This section concerns the share of Nb replaced by Mo needed for the formation energy of Ta2Nb3WC3N3 (P31m) to reach -0.62 eV/atom, within a tolerance of 0.02 eV/atom. I ran r2SCAN calculations in VASP 6.6.1 at successive settings. Calculations can be carried out only at the following settings: 0, 33.3, 66.7 and 100 %.

The initial calculation at 0 % resulted in -0.86 eV/atom. My first run, at an end of the range of settings, fell short of the target. With every remaining setting on one side of it, I continued with 66.7 % and obtained -0.62 eV/atom. This lies within the tolerance around the target of -0.62 eV/atom, so I ended the search after two runs.